The aim is to find the pressure that gives AlCdSbS4 (I-4) a lattice parameter a of 5.5665 Å, to within 0.0080 Å. We run calculations with PBE in SIESTA to find it. Only the following settings are possible for the runs: 0, 1.5, 3, 4.5 and 6 GPa.

The first result, at 1.5 GPa, is 5.5052 Å. It is known that pressure usually shortens the lattice parameters. The current value is too low, so the next setting was 0 GPa. This run gave 5.5649 Å. This is within the tolerance of the target, so the search ends.